Which biaxial strain in the (001) plane gives BiSCl (Pnma) a volume per atom of 25.171 Å³, to within 0.008 Å³? This is determined by calculations with SevenNet-0+D3(BJ) in SevenNet. Calculations are limited to -1, -0.5, 0, +0.5 and +1 %.

Starting at -1 % gives 25.139 Å³.

Stretching a crystal usually gives it more volume. With the value too low, -0.5 % is the next setting, and it yields 25.170 Å³. That meets the target of 25.171 Å³. Search complete.